This page tracks a search for the share of Al replaced by In that brings the shear modulus of Al2O3 (R-3c) to 92 GPa within 4 GPa, with each run done in MACE at the MACE-MPA-0 level. Only the settings 0, 25, 50, 75 and 100 % are available for runs, so the search is limited to these.

The first run, at 75 %, gives 76 GPa. This is too low, and a single run does not tell us which way to go, so a second run is made at 25 %. It gives 109 GPa. The linear estimate from the last two runs is about 51 %. The closest setting we can use is 50 %, which yields 91 GPa. That is close enough to the target of 92 GPa, and no further runs are needed.